Calculations with r2SCAN, run in VASP, were used to find the thickness of a hydrogen-capped film with (10-10) faces that brings the ionisation energy of SiGe (wurtzite) to 4.394 eV, allowing a deviation of 0.010 eV. Calculations for this entry are available only at 6.8, 10.1, 13.5 and 16.9 Å.

At 6.8 Å, the starting point, the calculation yields 4.674 eV. Too high at the extreme setting, so the next run moves inward. At 10.1 Å the result is 4.522 eV.

That moved toward the target without reaching it. Going further, to 13.5 Å, gives 4.443 eV. The direction is right but the distance too short. At 16.9 Å, further along, the value comes out at 4.398 eV. The value is close enough to the target of 4.394 eV, which ends the search after four runs.